For Al4CuRh (I422), the strain along [110] under uniaxial stress giving a volume per atom of 15.31 Å³ (within 0.01 Å³) is determined by a series of PBE runs in SIESTA 5.4.2. Calculations are available for -2, -1, 0, +1 and +2 % only.

The search is started at 0 %, which gives 15.43 Å³. The result is too high, and stretching a crystal usually gives it more volume. The next setting is therefore −2 %, for which 15.31 Å³ is obtained. This result lies within the tolerance, so no further runs are made.